**A wanted isotopically pure lattice thermal conductivity at 300 K among crystals that contain silicon**

We look for an isotopically pure lattice thermal conductivity at 300 K of 249 W/(m K), within 20 W/(m K), among 9 crystals that contain silicon. Each candidate is calculated in turn with PET-OMAD-S+D3(BJ) in UPET 0.3.1. For every candidate the mean atomic mass is known in advance. It is given in the table below.

| candidate | structure | mean atomic mass (u) |
|---|---|---|
| GeSiC2 | R3m | 31.18 |
| Mg2SiS4 | spinel | 29.28 |
| SiC | P6_3mc | 20.05 |
| Zn2SiGeP4 | I-4 | 44.42 |
| SiC | zinc blende | 20.05 |
| Mg2SiO4 | spinel | 20.10 |
| Zn2SiGeAs4 | I-4 | 66.40 |
| SiO2 | rutile | 20.03 |
| Zn2SiGeSb4 | I-4 | 89.81 |

The choice is guided by a trend seen earlier for crystals that contain silicon. Those with a higher mean atomic mass mostly show a lower isotopically pure lattice thermal conductivity at 300 K.

We start with SiC (P6_3mc). Its isotopically pure lattice thermal conductivity at 300 K comes out as 470 W/(m K).

The result is too high. We move to a crystal with a higher mean atomic mass, Zn2SiGeP4 (44.42 u), which gives 38 W/(m K).

A linear estimate through the last two points gives a mean atomic mass of about 32.52 u. The remaining crystal closest to that is GeSiC2, at 31.18 u. It comes out at 262 W/(m K).

The result is within the tolerance. This is the crystal we were searching for.